# Selection among crystals of three elements by Young's modulus

To find a crystal with a Young's modulus of 139 GPa (tolerance 10 GPa) among 10 crystals of three elements, we calculated candidates individually with PBEsol in GPAW. Below, the candidates are listed together with their mean nearest-neighbour distance, taken from earlier calculations.

```json
[
  {"candidate": "HfPtGe", "structure": "half-Heusler", "mean nearest-neighbour distance (Å)": 2.6457},
  {"candidate": "CaIn2Te4", "structure": "I-4", "mean nearest-neighbour distance (Å)": 2.8381},
  {"candidate": "MgGeN2", "structure": "R3m", "mean nearest-neighbour distance (Å)": 1.8843},
  {"candidate": "LiScS2", "structure": "P-6m2", "mean nearest-neighbour distance (Å)": 2.4996},
  {"candidate": "Sn3SeS2", "structure": "P-3m1", "mean nearest-neighbour distance (Å)": 2.8884},
  {"candidate": "MoTeO6", "structure": "P4mm", "mean nearest-neighbour distance (Å)": 1.8426},
  {"candidate": "SrMgTe2", "structure": "P4/mmm", "mean nearest-neighbour distance (Å)": 3.1625},
  {"candidate": "Si3PbC4", "structure": "P3m1", "mean nearest-neighbour distance (Å)": 1.9170},
  {"candidate": "ScPdSb", "structure": "half-Heusler", "mean nearest-neighbour distance (Å)": 2.7227},
  {"candidate": "Na4Br3Cl", "structure": "Pm-3m", "mean nearest-neighbour distance (Å)": 2.9256}
]
```

For crystals of three elements, earlier results indicate that the Young's modulus is mostly lower where the mean nearest-neighbour distance is larger. This served as a guide in the search.

With SrMgTe2 as the first candidate, the Young's modulus is 59 GPa. Next, ScPdSb was chosen for its smaller mean nearest-neighbour distance of 2.7227 Å, since the previous value was too low. It yields 133 GPa. This crystal is therefore the one sought, and the search ended after two runs.